**Finding the strain along [0001] under uniaxial stress at which Pr2TiAlO6 (R-3) attains a chosen volume per atom**

I sought the strain along [0001] under uniaxial stress at which the volume per atom of Pr2TiAlO6 (R-3) reaches 11.54 Å³ within 0.01 Å³, using PBE calculations in VASP. Calculations can be carried out only at the following settings: -1, -0.5, 0, +0.5 and +1 %.

The initial calculation at -1 % resulted in 11.45 Å³. Given that stretching a crystal usually gives it more volume, and that the value so far was too low, the appropriate next setting was 0 %. At this setting I found 11.51 Å³. The last two runs, joined by a straight line, point to about +0.50 %. At +0.5 %, the closest available setting, I obtained 11.54 Å³. The result agrees with the target within the tolerance, and the search was complete after three runs.